This search goes through 12 crystals that contain indium, one at a time, until one shows a formation energy of -1.120 eV/atom within 0.040 eV/atom. Method: MACE-MPA-0 in MACE.

The table gives the mean atomic mass of each candidate, known in advance.

```
candidate         structure  mean atomic mass (u)
Al3In2AsP4              R3m                    51
Al2In2Sb3As            Cmm2                    90
InSn3                 Fm-3m                   118
Ga5InAs2N4               Cm                    56
In3CuAu2Sn6              Cm                   126
Sc2AlInN4              P3m1                    36
ScAl2InO6             P-3m1                    31
LaInRh2Bi              I4mm                   134
Y2Sc4AlGa3In2N12         C2                    41
ZrZn2In              P4/mmm                    84
Zr2InBiTe2            P-4m2                   127
Al2In4Sb3As3             C2                    92
```

Among crystals that contain indium, a higher mean atomic mass has mostly gone with a higher formation energy in earlier results, so that guides which candidate to try.

The search begins with Ga5InAs2N4, whose formation energy is -0.165 eV/atom. The value lies above the target. A lower mean atomic mass is called for, and Sc2AlInN4, at 36 u, gives -1.121 eV/atom. That matches the target of -1.120 eV/atom within the tolerance. Search done after two runs.